The share of O replaced by N is adjusted until the distance to the site's neighbours of Nb4O5 (P4_2/nmc) lies within 0.004 Å of 2.187 Å. Each run uses PBEsol as implemented in the unnamed code. The available runs cover the settings 0, 2.5, 5 and 10 %. No other setting can be run.

The first run, at 5 %, gives 2.116 Å. This value is too low. A single run does not show which way to go, so a second run is made at 2.5 %. It gives 2.118 Å.

The target has not yet been reached in this direction. Continuing to 0 % gives 2.186 Å. This result lies within the tolerance, so the search ends here.